**Finding the share of Si replaced by Ge that gives PdPtSi2 (P2_1/m) a desired lattice parameter c**

At which share of Si replaced by Ge does the lattice parameter c of PdPtSi2 (P2_1/m) come to 6.057 Å, within a tolerance of 0.002 Å? To answer this, a series of r2SCAN calculations was run in VASP 6.6.1. Calculations are available only at 0, 6.25, 12.5 and 25 %, so the answer can be given only in terms of these settings.

The first run, at 6.25 %, gives 6.023 Å.

This is too low, and a single run does not show in which direction the setting should move, so a second run is made at 0 %, giving 6.010 Å.

The last two runs, joined by a straight line, suggest that the target lies at about 22.6 %. The next run therefore uses 25 %, the nearest setting available, and gives 6.057 Å.

With this value inside the tolerance, the search is complete, having taken three runs in total.